The target was a bulk modulus of 37.7 GPa, within 7.0 GPa. The candidates were 11 crystals of space group I4/mmm. I calculated one at a time, with PBE in the unnamed code.

From earlier calculations, the candidates have the following mean nearest-neighbour distances.

```
candidate,mean nearest-neighbour distance (Å)
TaNbAl2Pb4O12,2.11
In,3.34
SnPb6Se7,3.08
Ba3Sn2O7,2.25
ZrAl3,2.84
Cs2RbCl3,3.42
Al2Pt,2.60
Pt2Ge,2.56
Sc3BN4,1.89
Sc3AlN4,2.16
Sc2AlN3,2.10
```

Among crystals of space group I4/mmm, a larger mean nearest-neighbour distance mostly goes with a lower bulk modulus. That guides the choice here.

The first run was for Sc3AlN4. It gave a bulk modulus of 204.8 GPa.

That is too high, so I picked a crystal with a larger mean nearest-neighbour distance: Cs2RbCl3, at 3.42 Å. It gave 12.7 GPa.

A straight line through the two latest results hits the target at a mean nearest-neighbour distance of about 3.26 Å. The best match left is In, at 3.34 Å, and it gave 35.4 GPa.

This one fits, so I stopped here.